Which biaxial strain in the (001) plane gives Hf5N5O2 (C2/m) a density of 11.53 g/cm³, to within 0.02 g/cm³? This is determined by calculations with PET-OMat-S in UPET 0.3.1. Only the settings -1.6, -0.8, 0, +0.8 and +1.6 % are available for runs.

At 0 %, the result is 11.79 g/cm³. Value too high. The correction follows from the fact that stretching a crystal usually lowers its density, so +1.6 % is run next and gives 11.54 g/cm³. That meets the target of 11.53 g/cm³. Search complete.